## How the density of GeSn (zinc blende) depends on pressure

I ran PBEsol in GPAW to find the pressure at which GeSn (zinc blende) reaches a density of 5.663 g/cm³. The tolerance was 0.020 g/cm³. I can only run it at 0, 1, 2 and 4 GPa.

Starting at 0 GPa, I got 5.574 g/cm³.

Right now the value is too low. Since pressure raises the density, I moved to 1 GPa. The value there is 5.675 g/cm³. That is within the tolerance, so the search stops here.